## In-plane stress of NdRh3C (Pm-3m) as a function of biaxial strain in the (001) plane

The task is to locate the biaxial strain in the (001) plane for which the in-plane stress of NdRh3C (Pm-3m) equals 4.83 GPa, with a tolerance of 0.50 GPa. All runs use PBEsol in VASP 6.6.1. Calculations are available only at -1.5, -0.75, +0.75 and +1.5 %, so the question can be answered only for these settings.

A first calculation is made at -0.75 % and gives -2.42 GPa. It is known that more stretching needs more tensile stress. With the current value too low, the search therefore continues at +1.5 %, where the result is 4.50 GPa. Since the target of 4.83 GPa is met within the tolerance, the search stops here.